Calculations with PBE in VASP were used to determine the biaxial strain in the (001) plane at which Hf2TiNbN4 (Pmn2_1) attains a mean nearest-neighbour distance of 2.1737 Å, within 0.0020 Å. Only the settings -2, -1, 0, +1 and +2 % are accessible in the present set of runs.

The first run, at 0 %, gives 2.1961 Å. At this stage the result was too high. It is known that stretching a crystal usually moves its atoms apart, so −1 % was chosen next, giving 2.1852 Å.

Linear estimation from the last two results places the target near −2.1 %, so we ran −2 %, which yields 2.1725 Å. The result agrees with the target of 2.1737 Å within the tolerance, so the search stopped here.

The runs described above are listed below in the order in which they were performed.

```json
[
  {"strain (%)": 0, "mean nearest-neighbour distance (Å)": 2.1961},
  {"strain (%)": -1, "mean nearest-neighbour distance (Å)": 2.1852},
  {"strain (%)": -2, "mean nearest-neighbour distance (Å)": 2.1725}
]
```